Solution: choosing the biaxial strain in the (0001) plane that gives Al3B3SbP2N3 (P31m) its wanted minimum direct gap

Question: which biaxial strain in the (0001) plane gives Al3B3SbP2N3 (P31m) a minimum direct gap of 1.46 eV, within 0.01 eV? It is answered by runs with DD-r2SCANH in VASP 6.6.1. The crystal structures were relaxed beforehand with another method, HSE06. The setting must be one of -0.75, 0, +0.75 and +1.5 %, as no other runs are possible.

Run one is made at -0.75 % and gives 1.49 eV.

Result of the first run: too high, at an extreme setting. That leaves the settings on one side only. Next: 0 %, which gives 1.46 eV. This is within the tolerance, so the search ends here.